**Finding a target band gap among crystals that contain selenium**

Finding which of the 14 crystals that contain selenium has a band gap of 2.40 eV, within 0.08 eV, meant calculating the candidates one after the other, which I did with r2SCAN in VASP 6.6.1. The table below lists the formation energy of each candidate, taken from earlier calculations.

| candidate | structure | formation energy (eV/atom) |
|---|---|---|
| CsTe2Se6 | R-3m | -0.09 |
| Y4Sb2Se3 | P-43m | -1.22 |
| Mg2Zn2Se3S | Pm | -1.19 |
| Cd5HgSeS5 | P31m | -0.69 |
| MgZnCdTeSe2 | Cmc2_1 | -0.93 |
| Al2SeS2 | Imm2 | -1.16 |
| Cd2Pb2TeSeS2 | Amm2 | -0.54 |
| Sn3TeSe2 | C2/c | -0.35 |
| Zn2CdHgTe2Se2 | Cmm2 | -0.54 |
| ZnCd3Se2S2 | Cm | -0.79 |
| GeSe | rock salt | -0.14 |
| Ti5Se4 | I4/m | -1.18 |
| In2CuBiSe2 | I-4m2 | -0.33 |
| BiSeBr | Pnma | -0.69 |

Among crystals that contain selenium, a higher formation energy has mostly gone with a smaller band gap in earlier results, which helped decide which candidate to try.

1. For CsTe2Se6, the first one I calculated, the result was 0.00 eV.
2. That is too low, so next I took a crystal with a lower formation energy: Mg2Zn2Se3S, whose formation energy is -1.19 eV/atom. It gave 2.41 eV.

That makes this crystal the one being looked for, and the search stops here.